We seek, among 13 crystals that contain tin, one whose maximum zone-centre phonon frequency without LO shift is 476.16 cm⁻¹ within 30.00 cm⁻¹, calculating the maximum zone-centre phonon frequency without LO shift of one candidate at a time with PBE in VASP 6.6.1.

For each candidate, the volume per atom is already available from earlier calculations:

| candidate | volume per atom (Å³) |
|---|---|
| Si3SnO8 (P3) | 18.006 |
| Ti2SnPb3O9 (Cm) | 14.626 |
| Si3Sn (Pmn2_1) | 23.820 |
| ZnSnSb2 (P-4m2) | 32.698 |
| SrTi2SnO6 (Fm-3m) | 12.272 |
| TiSnO4 (Pmma) | 27.094 |
| Sn2Pb3Te3Se2 (I4mm) | 32.657 |
| Mg4SiSnO8 (F-43m) | 10.709 |
| Ca2Sn (antifluorite) | 36.194 |
| Ru4SiSn3 (R3) | 16.602 |
| SnCO4 (I-4) | 13.139 |
| Ag2SnAs2S6 (P-3) | 24.488 |
| Sn2SeS (Pmmn) | 26.293 |

The choice is guided by earlier results for crystals that contain tin, in which those with a larger volume per atom mostly have a lower maximum zone-centre phonon frequency without LO shift.

First candidate: Mg4SiSnO8, with a maximum zone-centre phonon frequency without LO shift of 757.26 cm⁻¹. Too high, so a crystal with a larger volume per atom is next: Si3SnO8, with volume per atom 18.006 Å³. It gives 1189.43 cm⁻¹. The result for Si3SnO8 moved away from the target, against the rule of thumb. So volume per atom is not all that counts. The search continues. Since the last result is too high, the next candidate has a larger volume per atom: Ca2Sn, at 36.194 Å³, giving 169.86 cm⁻¹. A straight line through the last two results puts the target at a volume per atom of about 30.730 Å³. Nearest among those left: Sn2Pb3Te3Se2 (32.657 Å³), which gives 139.45 cm⁻¹. With Sn2Pb3Te3Se2, the result moved away from the target. The rule of thumb fails here, so volume per atom is not the only factor. The search continues. Since the last result is too low, the next candidate has a smaller volume per atom: Ag2SnAs2S6, at 24.488 Å³, giving 360.42 cm⁻¹. Below the target, so the choice moves to a smaller volume per atom. Si3Sn (23.820 Å³) gives 470.66 cm⁻¹. The target is 476.16 cm⁻¹, and this crystal meets it. Total: six runs.